This search seeks the biaxial strain in the (001) plane for which the volume per atom of Ta3W2C5 (C2/m) equals 10.73 Å³ within 0.03 Å³. All runs are PET-OMat-S calculations in UPET 0.3.1. Only the settings -4.5, -3, -1.5 and 0 % are available for calculation.

At 0 %, the first run yields 10.94 Å³. The search has so far given a value that is too high. We used the fact that stretching a crystal usually gives it more volume to choose the next setting. That setting is -1.5 %. The result is 10.75 Å³. This is within the tolerance. The search is complete.